Goal: find the pressure that gives CsO2 (I4/mmm) a maximum zone-centre phonon frequency without LO shift of 1202.7 cm⁻¹, to within 1.0 cm⁻¹. Each run is an r2SCAN calculation in VASP. We can only run the calculations at 0, 2, 4 and 6 GPa.

The first run, at 0 GPa, gives 1192.0 cm⁻¹. The first run used an end setting and gave a value that was too low. Only settings on one side remain. The next is 4 GPa, which gives 1208.9 cm⁻¹. A straight line through the last two runs reaches the target near 2.5 GPa. The closest available setting is 2 GPa, which gives 1202.0 cm⁻¹. The result meets the tolerance. We stop here.